## Selecting from crystals of four elements by minimum direct gap

The question was which of 10 crystals of four elements had a minimum direct gap of 0.556 eV, within 0.070 eV. The minimum direct gap was calculated for one candidate at a time with PBE+SOC in SIESTA. The crystal structures had been relaxed with PBEsol before these calculations were made.

The table below gives the mean atomic mass of every candidate, which was known beforehand.

```
candidate     structure  mean atomic mass (u)
AlBSbAs             R3m                 58.62
AlGaSbAs            R3m                 73.35
Cs2Pb2Br3Cl3      P-4m2                102.63
Mg6TeSe2S3           Cm                 43.96
Ga3InAs3P            Pm                 72.47
Ga2In4As3P3          Cm                 76.37
Al2GaIn2N5          R3m                 42.34
Zr2SiGeO8            P3                 34.26
ScAl2In2N5          R3m                 39.86
AlBPN               R3m                 20.69
```

Among crystals of four elements, earlier results had shown that a higher mean atomic mass was mostly accompanied by a smaller minimum direct gap. I used this to choose the next candidate. First, Zr2SiGeO8 was calculated, with a result of 4.889 eV. This was too high, so a crystal with a higher mean atomic mass was tried next: Cs2Pb2Br3Cl3, with a mean atomic mass of 102.63 u. It gave 0.582 eV. The search therefore ended with this crystal, which came within the tolerance of the target.